Here the work function of Zr3Ga2 (P4/mbm) should come out at 3.784 eV, within 0.007 eV. The unknown is the thickness of a film with (100) faces. We search for it with PBEsol runs in VASP 6.6.1. Bear in mind that the runs are limited to 3.6, 7.3, 10.9 and 14.5 Å.

To begin, we take 10.9 Å. This yields 3.751 eV. That is too low. A second point is needed to see the trend. At 3.6 Å the value is 3.881 eV. Somewhere between 3.6 Å and 10.9 Å the target is reached. The next run, at 7.3 Å, gives 3.785 eV. This is within the tolerance, so the search ends.